I look for the strain along [11-20] under uniaxial stress at which the volume per atom of Ge (P6_3/mmc) comes to 23.11 Å³, within 0.02 Å³, using r2SCAN in VASP 6.6.1. I could only run the calculations at 0, +0.8, +1.6 and +2.4 %.

The run at 0 % comes first and gives 22.87 Å³. Because stretching a crystal usually gives it more volume and the current value is too low, the next setting to try is +0.8 %. It gives 22.99 Å³.

From a straight line through the last two points, the target should lie at about +1.60 %. The closest setting I can use is +1.6 %, and it gives 23.11 Å³. This result is within the tolerance, which ends the search after three runs.